# Screening crystals that contain rhenium for a chosen mean nearest-neighbour distance

Among 14 crystals that contain rhenium, we seek one whose mean nearest-neighbour distance is 2.42 Å, to within 0.02 Å. Each candidate is calculated in turn with HSE06, using the unnamed plane-wave code.

The table below gives the mean atomic mass of every candidate, which is known beforehand.

```
candidate	mean atomic mass (u)
Mn3Cd2Re3Ge4 (Cmmm)	103
BaReF6 (R-3m)	55
Re3Sn (Pm-3n)	169
Re3Si (Pm-3n)	147
SrReTeO6 (P312)	55
MnCd2Re5Ge4 (Cmmm)	125
VRe (CsCl type)	119
ReO3 (ReO3 type)	59
SrReF6 (R-3m)	48
Re2SiGe (P2_1)	118
Re3Ge (Pm-3n)	158
CaReF6 (R-3m)	43
Pt3Re (I4/mmm)	193
CdRe3Ge2 (P6/mmm)	136
```

For crystals that contain rhenium, earlier results indicate that the mean nearest-neighbour distance is mostly larger where the mean atomic mass is higher. The choice of candidate is guided accordingly.

1. We begin with BaReF6, for which the calculation gives 2.06 Å.
2. The result falls short of the target. We therefore turn to Re2SiGe, whose mean atomic mass is higher at 118 u, and obtain 2.41 Å.

The result matches the target of 2.42 Å within the tolerance, so this is the crystal we were looking for.